We want a crystal with a volume per atom of 9.970 Å³, give or take 0.400 Å³, from a set of 10 crystals that contain arsenic. Each candidate gets its own PET-MAD-S 1.6 calculation in UPET. The candidates and their known mean atomic mass are as follows.

```
candidate,structure,mean atomic mass (u)
AlGa4As3N2,R3m,55.9
AlGa2InSbAs3,Pm,78.5
Al2In3As2P3,Imm2,64.1
In4SbAsP2,P-42m,89.7
AlIn3SbAs3,P3m1,89.7
In4SbAs3,Amm2,100.7
In2BAs3,I-4m2,77.5
Sb2AsP,R3m,87.4
Ga3SbAsP,Cm,72.8
Mg4As2O9,P-3c1,26.1
```

We can use a trend seen before in crystals that contain arsenic: a higher mean atomic mass mostly comes with a larger volume per atom. It points to the next candidate.

Candidate one is Ga3SbAsP, which gives 23.723 Å³. That is above the target. A crystal with a lower mean atomic mass should help, so Mg4As2O9 (26.1 u) is next, giving 9.769 Å³. That matches 9.970 Å³ within the tolerance, so this is our crystal.